I looked for the biaxial strain in the (001) plane at which Si3Ge3N8 (Pm) has a density of 4.310 g/cm³, allowing 0.005 g/cm³ either way, using MACE-MPA-0+D3(BJ) in MACE. Please keep in mind that the runs are restricted to 0, +0.75, +1.5 and +2.25 %.

The calculation at +2.25 %, the first of the series, gave 4.199 g/cm³. It is known that stretching a crystal usually lowers its density. As the value was too low, the next run used +0.75 %, and the result was 4.270 g/cm³. The last two runs, joined by a straight line, suggest about −0.10 %. At 0 %, the nearest setting available, the result was 4.308 g/cm³. With this result the target is met within the tolerance, after three runs.

I have collected all of these runs in the following table, in chronological order.

| strain (%) | density (g/cm³) |
|---|---|
| 2.25 | 4.199 |
| 0.75 | 4.270 |
| 0 | 4.308 |